Which of 12 crystals that contain indium has a minimum direct gap of 0.43 eV, within 0.08 eV? Candidates are run in turn with PBEsol in VASP. The candidates and their volumes per atom, as obtained in earlier calculations, are listed here.

\begin{tabular}{lrr}
\hline
candidate & structure & volume per atom (Å³) \\
\hline
NaInSe2 & R-3m & 23.8 \\
In2Cd3GeO8 & Cm & 13.6 \\
YGa2InO6 & P-3m1 & 11.9 \\
YScIn2O6 & R3 & 12.8 \\
Sc2Al3InCd3O12 & Cm & 12.0 \\
InTlBrCl & P4mm & 27.9 \\
AlInP2 & F-43m & 22.8 \\
AlGaInSb3 & Cm & 30.7 \\
AlIn3N4 & P3m1 & 14.2 \\
KSrIn3P4 & P-43m & 29.4 \\
Al2InAsP2 & Cm & 22.8 \\
GaIn3Cu4O8 & P-3m1 & 13.0 \\
\hline
\end{tabular}

In earlier results for crystals that contain indium, volumes per atom and minimum direct gaps mostly moved in opposite directions: a larger volume per atom, a smaller minimum direct gap. This trend guides the selection here.

Starting with YGa2InO6, the calculated minimum direct gap is 2.20 eV. Above target. The next candidate, InTlBrCl, has a larger volume per atom of 27.9 Å³ and returns 1.16 eV. The result is too high. AlGaInSb3, with a larger volume per atom (30.7 Å³), follows and gives 0.27 eV. A straight line through the last two results puts the target at a volume per atom of about 30.2 Å³. Of the remaining candidates, KSrIn3P4 (29.4 Å³) is nearest. It gives 0.38 eV. The search ends here with this crystal. Total: four runs.